# Search over share of Se replaced by S for a wanted volume per atom of ZrSe2 (CdI2 type)

Here the share of Se replaced by S is varied until the calculated volume per atom of ZrSe2 (CdI2 type) lies within 0.10 Å³ of 24.19 Å³. All runs use r2SCAN+D3(BJ) in VASP 6.6.1. The available settings are 0, 25, 50, 75 and 100 %, and runs at any other setting are not possible.

At 0 %, the starting point, the result is 25.53 Å³.

With the starting setting at the edge of what is available and its result above the target, the search can only proceed in one direction. It moves to 50 %, where the calculation returns 24.19 Å³.

This meets the target within the allowed tolerance, and the search ends with two runs in total.